# Tuning the mean nearest-neighbour distance of Cu6PtIr3 (P-6m2) through the biaxial strain in the (0001) plane

I looked for the biaxial strain in the (0001) plane at which Cu6PtIr3 (P-6m2) has a mean nearest-neighbour distance of 2.5612 Å, within 0.0002 Å. The runs used PBEsol in the unnamed plane-wave code. We can only run it at -2.4, -1.2, 0, +1.2 and +2.4 %.

The first run, at 0 %, gave 2.5598 Å.
The value so far is too low. We know that stretching a crystal usually moves its atoms apart. So I tried +2.4 % next. It gives 2.5613 Å.
This lies within the tolerance of the target. The search took two runs.